**Screening of crystals of three elements for a given longitudinal speed of sound**

Among 12 crystals of three elements, a crystal with a longitudinal speed of sound of 9.2 km/s, within 0.2 km/s, is sought. Candidates are calculated one after another with PET-OMAD-S, using UPET 0.3.1.

The table below gives the known mean atomic mass of every candidate.

```
candidate  structure  mean atomic mass (u)
TaNbN2            Pm                    75
Rb4I3F         Pm-3m                    93
Ba2HfO4       I4/mmm                    74
YSc5N6         P-3m1                    33
Ga3InSb4       P-43m                   101
Zr4Pt7Ge6      Im-3m                   127
Y5AuTe4         I4/m                   115
ZrMo5N6         C2/m                    55
CdPbAs2         Aem2                   117
Ta6SnSb         Pm-3                   166
TiPdSi2       Pmn2_1                    53
In6PN5          P31m                    66
```

Among crystals of three elements, earlier results indicate that a higher mean atomic mass mostly goes with a lower longitudinal speed of sound. The search uses this as a guide.

The first candidate is Ba2HfO4, with a calculated longitudinal speed of sound of 5.1 km/s. This is below the target, so a crystal with a lower mean atomic mass is taken next. The choice is YSc5N6, whose mean atomic mass is 33 u, and it gives 9.2 km/s. With this result inside the tolerance, the search identifies this crystal as the one sought.